The question for GeSnPb3C3 (Pm) is at which biaxial strain in the (100) plane its mean nearest-neighbour distance reaches 2.308 Å, within 0.001 Å. We are answering it with MACE-MPA-0 calculations in MACE 0.3.16. Only -2, -1, 0, +1 and +2 % are open to us as settings for the runs.

We started at 0 % and got 2.321 Å.

So far the result is too high. Since stretching a crystal usually moves its atoms apart, we moved to -1 % next, and that gave 2.314 Å.

A linear estimate from the last two runs points to about -1.9 %. The nearest available setting is -2 %, and it gives 2.308 Å.

We are now within the tolerance of the target, so no further runs are needed. In total the search took three runs.